### Search over share of Te replaced by Se for a chosen volume per atom of Mo4Te5S3 (Pm)

This search determined the share of Te replaced by Se at which the volume per atom of Mo4Te5S3 (Pm) equalled 22.36 Å³ within 0.10 Å³, using rev-vdW-DF2 in VASP. At no setting other than 0, 20, 60, 80 and 100 % was a run possible.

The first run, at 60 %, gave 20.81 Å³. With the result too low and no direction yet known, the next run was placed at 20 %. It gave 22.05 Å³. The result had moved toward the target without reaching it, so 0 %, further in the same direction, was tried next and gave 22.75 Å³. The results for the neighbouring settings 0 % and 20 % lay on either side of 22.36 Å³, and both were outside the tolerance. The closest was 22.05 Å³, obtained with 20 %. Interpolating linearly between the two results gave about 11 % for the target.

All runs were recorded in the table below, in the order in which they were carried out.

| share replaced (%) | volume per atom (Å³) |
|---|---|
| 60 | 20.81 |
| 20 | 22.05 |
| 0 | 22.75 |